Looking through crystals that contain titanium for a wanted density of states near the Fermi level

The task is to pick out, from 12 crystals that contain titanium, a crystal whose density of states near the Fermi level is 0.351 states/eV per atom within 0.040 states/eV per atom. Candidates are run one after another with WC in GPAW 26.7.0.

Known mean atomic mass for all candidates:

```
candidate         mean atomic mass (u)
Ti2AlW (P4/mmm)                     77
TiRu2Mo (P4/mmm)                    86
TiB2 (P6/mmm)                       23
Ti2VC3 (P-3m1)                      30
TiPt (CsCl type)                   121
Ti2CrSi6 (C222)                     35
TiTa2CN2 (P-6m2)                    75
TiTaC (P3m1)                        80
HfTiN2 (P4/mmm)                     64
TiMo (Cmmm)                         72
TiRh (CsCl type)                    75
TiRh2W (P4/mmm)                    109
```

In earlier results for crystals that contain titanium, a higher density of states near the Fermi level was mostly found together with a higher mean atomic mass. This steers the choice. Started with TiTaC. Its density of states near the Fermi level comes out at 0.980 states/eV per atom. Too high, so next a crystal with a lower mean atomic mass: Ti2VC3 (mean atomic mass 30 u), which gives 0.339 states/eV per atom. This is the crystal sought (target 0.351 states/eV per atom). Search stopped after two runs.